# Which pressure gives AlB3N4 (Pmm2) the band gap we want

Take AlB3N4 (Pmm2). Which pressure gives it a band gap of 4.24 eV, to within 0.03 eV? We'll find out by running GLLB-SC in GPAW. One thing to know: the crystal structures came from an earlier relaxation with PBE+D3(BJ). We can't pick any setting we like. We can run at 0, 1, 2, 3 and 4 GPa, and only there.

Start with 0 GPa. It comes out at 4.85 eV. Too high at the extreme setting. So we can drop that end and look only the other way. 2 GPa is next. The result is 4.51 eV. The straight line through the last two results reaches the target near 3.6 GPa. So next is 4 GPa, the closest we have. That gives 4.24 eV. This one is within the tolerance. So we are finished. It took three runs.